Finding the biaxial strain in the (11-20) plane that gives Zn3SeS2 (P3m1) a chosen strain normal to the plane

The strain normal to the plane of Zn3SeS2 (P3m1) is to be brought to 1.346 %, within 0.200 %, by choosing the biaxial strain in the (11-20) plane. Stillinger-Weber calculations in LAMMPS 22 Jul 2025 are used. Calculations are available only at -2.4, -1.2, +1.2 and +2.4 %.

The first run, at +2.4 %, gives -2.313 %.
The result so far was too low. Since a crystal that is stretched in a plane usually gets thinner across it, the next run used -1.2 %. It gave 1.212 %.
This is close enough to the target. The search took two runs in all.